# Which of the crystals that contain tin has the band gap we want?

Here we have 12 crystals that contain tin, and we look for one with a band gap of 0.9 eV, within 0.1 eV. The band gap is calculated for one candidate at a time with HSE06 in VASP 6.6.1. Keep in mind that the structures were first relaxed with rev-vdW-DF2, and only then were the values calculated with another method. The table below lists the mean atomic mass of each candidate, which we already know.

| candidate | structure | mean atomic mass (u) |
|---|---|---|
| CuSn2O3 | P4/nmm | 58 |
| CdSnTe2 | P4mm | 122 |
| CuSn2SbF8 | P4mm | 48 |
| Ge3SnTeSe3 | Pm | 88 |
| GeSnS3 | P2_1/c | 58 |
| NbSn2SbO6 | Amm2 | 55 |
| Sn4TeSeS2 | Pm | 93 |
| PtSn4S10 | P-3m1 | 66 |
| HgSnSb2Te5 | P3m1 | 133 |
| Sn4Sb3AsTe8S2 | Cm | 111 |
| MoSnSe4 | P2/m | 88 |
| Ge3SnSe4 | Pm | 82 |

To choose well, we use what earlier results show for crystals that contain tin, namely that a higher mean atomic mass mostly comes with a smaller band gap.

1. For GeSnS3, the first one we try, the band gap is 2.1 eV.
2. The value is above the target. We move to a higher mean atomic mass and pick Ge3SnTeSe3, with 88 u, which gives 0.9 eV.

Ge3SnTeSe3 meets the target with 0.9 eV, after two runs.